# Finding the share of Si replaced by Ge at which Si (diamond) reaches a target transverse speed of sound

Question: at which share of Si replaced by Ge does the transverse speed of sound of Si (diamond) reach 4.079 km/s, within 0.100 km/s? Calculations with r2SCAN in the unnamed code answer it. Runs are possible only at 0, 25, 50, 87.5 and 100 %.

At 100 %, the first result is 3.228 km/s.
The opening run takes an extreme setting. Its value comes out too low, so only the settings on one side stay in play. Next is 87.5 %, which gives 3.399 km/s.
The step moves toward the target but stops short, so we go further, to 25 %, and obtain 4.588 km/s.
A straight line through the last two results puts the target at roughly 52 %. At 50 %, the nearest setting available, the value is 4.035 km/s.
That is within the tolerance. The search ends after four runs.